Using the unnamed code with r2SCAN, the effective hole mass is calculated for one candidate at a time, to find which of 11 crystals of space group P-1 has a value of 2.142 mₑ, within 0.070 mₑ. The table below lists the band gap of each candidate, taken from earlier calculations.

| candidate | band gap (eV) |
|---|---|
| Zr2SiSnO8 | 3.3 |
| Sc2Al4GaInO12 | 3.1 |
| Al3GaAs2P2 | 0.7 |
| Sc8Al2GaInN12 | 1.2 |
| Si4GeC | 0.7 |
| NbAsO4 | 2.6 |
| ZrSiGeSnO8 | 3.2 |
| Na4Ag5P3 | 0.6 |
| Na3Y3Se2S4 | 2.6 |
| AlGa3As2P2 | 0.7 |
| MgSn3O4 | 1.5 |

Earlier results for crystals of space group P-1 show that those with a larger band gap mostly also have a larger effective hole mass. This was used to guide the choice of candidates. The first candidate is NbAsO4, and its effective hole mass comes out as 1.985 mₑ. The result lies below the target, so Sc2Al4GaInO12 is tried next, as its band gap is larger (3.1 eV). It gives 1.380 mₑ. With Sc2Al4GaInO12, the value moved away from the target instead of closer, which shows that the band gap does not decide everything. The search therefore continues. Since the result is below the target, a crystal with a larger band gap is chosen next. This is Zr2SiSnO8, whose band gap is 3.3 eV, and it gives 2.116 mₑ. This result is close enough to the target of 2.142 mₑ, so the search ends with this crystal after three runs.